At which pressure does the minimum direct gap of NaCNO (R3m) come to 5.35 eV? The answer is found by calculations with r2SCAN in GPAW. A deviation of up to 0.01 eV is accepted. Calculations are restricted to the settings 0, 2.5, 5, 7.5 and 10 GPa.

The search starts at 0 GPa. The result is 5.18 eV. An extreme setting was used first. Its result is too low. This leaves the settings on one side only. The workflow selects 5 GPa from them and obtains 5.36 eV. This meets the tolerance. The workflow ends the search.